**Tuning the band gap of SiS2 (P4_2/nmc) by number of layers**

At which number of layers does the band gap of SiS2 (P4_2/nmc) reach 2.004 eV, within 0.007 eV? Calculations with r2SCAN+D3(BJ) in VASP 6.6.1 answer this. The runs are limited to 1, 2, 3 and 4 layers.

At 4 layers, the first run yields 1.954 eV. The first run sat at the edge of the available settings. Its value came out too low. All remaining candidates lie on one side, and 3 layers is next. It yields 1.970 eV. The last change was in the right direction. It was too small, so 2 layers comes next. It yields 2.009 eV. This falls within the tolerance of the target value, 2.004 eV. The search ends after three runs.